The task is to pick out, from 11 crystals of space group P3m1, a crystal whose estimated Vickers hardness is 9.14 GPa within 0.20 GPa. Candidates are run one after another with PBEsol in VASP 6.6.1. Table of volumes per atom for the candidates, taken from earlier calculations:

```json
[
  {"candidate": "Al3Ga3AsP5", "volume per atom (Å³)": 20.68},
  {"candidate": "Ga2InP3", "volume per atom (Å³)": 21.80},
  {"candidate": "Ga6As5P", "volume per atom (Å³)": 22.24},
  {"candidate": "AlGa2PN2", "volume per atom (Å³)": 13.67},
  {"candidate": "In4SbAs2P", "volume per atom (Å³)": 29.04},
  {"candidate": "B2SbAs", "volume per atom (Å³)": 15.75},
  {"candidate": "Al4SbAs2P", "volume per atom (Å³)": 23.76},
  {"candidate": "Ga3As2P", "volume per atom (Å³)": 21.77},
  {"candidate": "Ga4SbAs2P", "volume per atom (Å³)": 23.43},
  {"candidate": "GaInN2", "volume per atom (Å³)": 13.40},
  {"candidate": "AlB2Sb2As", "volume per atom (Å³)": 19.67}
]
```

Past results for crystals of space group P3m1: where the volume per atom is larger, the estimated Vickers hardness is mostly lower. Choosing candidates on that basis.

The first crystal calculated is Al3Ga3AsP5, giving 7.01 GPa. That is below the target. Moved to a smaller volume per atom with B2SbAs, at 15.75 Å³. Result: 15.47 GPa. The last two results, joined by a straight line, meet the target at a volume per atom of about 19.44 Å³. Of the remaining crystals, AlB2Sb2As (19.67 Å³) is closest. It gives 9.27 GPa. Match found: this is the crystal that was looked for. Search closed.